The aim here is to find the biaxial strain in the (001) plane at which Fe2As (P4/nmm) has a volume per atom of 13.10 Å³, to within 0.02 Å³, using PBE in VASP. We can run calculations at -0.75, 0, +0.75 and +1.5 %, and at no other settings.

A first calculation at 0 % yields 12.98 Å³. So far the value is too low. Since stretching a crystal usually gives it more volume, the next run moves to the side that this points to, with +1.5 %, and gives 13.22 Å³. A straight line through the last two runs reaches the target at about +0.75 %. The nearest available setting is +0.75 %, which gives 13.10 Å³. The result falls within the tolerance, which completes the search in three runs.